### Matching a chosen transverse speed of sound within crystals that contain zinc

The question is which of 9 crystals that contain zinc has a transverse speed of sound of 2.893 km/s, to within 0.090 km/s. The transverse speed of sound is calculated for one candidate at a time with PBEsol in GPAW. The volume per atom of each candidate is known from earlier calculations:

```
candidate	volume per atom (Å³)
LuZnAgP2 (P3m1)	18.14
ZnFe3C (Pm-3m)	10.46
Zn3CdSe4 (P3m1)	23.73
ZnCdTe2 (I-42d)	30.64
Ba2ZnTeO6 (Fm-3m)	13.36
Ba2ZnWO6 (Fm-3m)	13.27
KLiZnTe2 (I-4m2)	27.60
Mg3ZnO4 (Pm-3m)	9.47
ZnCuAs (half-Heusler)	16.40
```

As a guide: in earlier results for crystals that contain zinc, a larger volume per atom usually came with a lower transverse speed of sound.

The first candidate is ZnFe3C, and its transverse speed of sound comes out as 3.883 km/s.

Since that is too high, ZnCuAs is run next for its larger volume per atom (16.40 Å³). It gives 1.468 km/s.

The last two results, joined by a straight line, point to a volume per atom of about 12.90 Å³. Running Ba2ZnWO6 (13.27 Å³), the nearest remaining, gives 2.855 km/s.

That is the one. Three runs in all.